### Picking a crystal from crystals of space group C2 by its maximum zone-centre phonon frequency without LO shift

This page records a search among 10 crystals of space group C2 for a maximum zone-centre phonon frequency without LO shift of 1132.0 cm⁻¹ (tolerance 20.0 cm⁻¹). Calculations were done one by one with PBEsol in the unnamed plane-wave code.

Earlier calculations already give the mean nearest-neighbour distance for all candidates. Here they are:

```
candidate     mean nearest-neighbour distance (Å)
SnC2O6                                      1.442
GaPSe2S2                                    2.154
Cu2B2SeS3                                   2.029
LaYTa2O8                                    1.974
ZnAg2SiSe2S2                                2.293
ZnCu2SiSe2S2                                2.243
LuYSi2O7                                    1.740
LuYTa2O8                                    1.958
Zn2Cd2Te3Se                                 2.573
ZnAu2SiSe2S2                                2.285
```

Among crystals of space group C2, a larger mean nearest-neighbour distance has mostly gone with a lower maximum zone-centre phonon frequency without LO shift in earlier results, so I let that guide which candidate to try.

The search starts at LaYTa2O8, whose maximum zone-centre phonon frequency without LO shift is 795.8 cm⁻¹. Since the result is below the target, I picked LuYSi2O7, with a smaller mean nearest-neighbour distance of 1.740 Å. Its result is 1062.4 cm⁻¹. That is too low, so next is a crystal with a smaller mean nearest-neighbour distance: SnC2O6, with 1.442 Å. It gives 1124.6 cm⁻¹. This is the crystal I was looking for, so the search ends here.